In this example we wanted to know at which biaxial strain in the (001) plane the strain normal to the plane of GaAs (zinc blende) reached 1.570 %, within 0.300 %. We answered this with PBEsol calculations in GPAW. We restricted ourselves to -3, -1.5, +1.5 and +3 %, because no calculations could be carried out at any other setting.

The first run, at -3 %, gave 2.763 %. We were too high at this stage. Since a crystal that is stretched in a plane usually gets thinner across it, we moved to +1.5 %, on the side that should correct this. That run gave -1.419 %. From the last two points, a straight line gave about -1.7 % for the target. The nearest available setting was -1.5 %. It gave 1.392 %. This met the target of 1.570 % within the tolerance, so we stopped.